Runs with rVV10 in the unnamed code were used to locate the pressure at which the mean nearest-neighbour distance of ZnSiSe3 (Cm) equals 2.3890 Å to within 0.0005 Å. We can run the calculations at 0, 0.5, 1, 1.5 and 2 GPa and at no other setting.

At 0 GPa, the first calculation gives 2.3994 Å.

So far the value is too high. The next setting follows from the fact that pressure usually brings the atoms closer together, which points to 0.5 GPa. Its result is 2.3968 Å.

From the last two runs, a linear estimate lands at about 2.00 GPa. At 2 GPa, the closest setting available, the result is 2.3891 Å.

The value is acceptably close to 2.3890 Å, so no further runs are needed.